# Search for a target mean nearest-neighbour distance among crystals of four elements

This section searches 11 crystals of four elements for a mean nearest-neighbour distance of 2.501 Å, with a tolerance of 0.020 Å. The mean nearest-neighbour distance of each candidate is computed in turn with UPET 0.3.1 at the PET-OMAD-S level. For all candidates the mean atomic mass is known in advance. The values are:

| candidate | structure | mean atomic mass (u) |
|---|---|---|
| Ba3CaNb2O9 | P-3m1 | 52 |
| MgCdSeS | I2_12_12_1 | 62 |
| AlTlPN | Pmc2_1 | 69 |
| NaLiSc2Se4 | P4/mmm | 54 |
| WTeSe3O3 | Cmm2 | 75 |
| ZnBeTeSe | I-4m2 | 70 |
| ZrTiCN | R3m | 41 |
| Co3Ru3WMo | P-6m2 | 95 |
| ZrHf2Si3N8 | P1 | 46 |
| GaIn3As3P | Pmm2 | 84 |
| ZrHfIn2Si2 | P-3m1 | 93 |

Among crystals of four elements, a higher mean atomic mass has mostly gone together with a larger mean nearest-neighbour distance in earlier results, and the choice was made accordingly. The first calculation is for Ba3CaNb2O9 and gives 2.172 Å. The value is under the target. Next is ZnBeTeSe, whose mean atomic mass is higher, at 70 u. The result is 2.361 Å. A straight line through the last two results puts the target at a mean atomic mass of about 83 u. Of the crystals left, GaIn3As3P comes nearest, at 84 u, and gives 2.516 Å. Since the result agrees with 2.501 Å, this crystal is the one that was looked for.